Picking one of the crystals that contain iron by its transverse speed of sound

Goal: find which of 11 crystals that contain iron has a transverse speed of sound of 3.2 km/s, within 0.1 km/s. We calculate the transverse speed of sound one candidate at a time with PET-OMat-S in UPET.

For each candidate, the mean nearest-neighbour distance is already known from earlier calculations. The table collects these values.

| candidate | structure | mean nearest-neighbour distance (Å) |
|---|---|---|
| InFeMo | I4mm | 2.6039 |
| FeCo3Ni | Cm | 2.4762 |
| Fe3TeO6 | R3 | 2.0312 |
| FeCu | P4/mmm | 2.4811 |
| FePtSi2 | P2_1 | 2.3853 |
| Fe6CuPt | P4/mmm | 2.5421 |
| Fe5Ni2Pt3 | P4/mmm | 2.5742 |
| Ca2LaFeO6 | R-3 | 2.0522 |
| Fe2CoNi | R-3m | 2.5103 |
| In6FeOs | Pmn2_1 | 2.6565 |
| FeNiPdPt | R3m | 2.5589 |

Earlier results for crystals that contain iron show that those with a larger mean nearest-neighbour distance mostly have a lower transverse speed of sound. This guides the choice of candidates. Starting candidate InFeMo. Result: 2.5 km/s. Too low. We pick Ca2LaFeO6 with a smaller mean nearest-neighbour distance of 2.0522 Å and obtain 3.2 km/s. That matches 3.2 km/s, and the search ends with this crystal after two runs.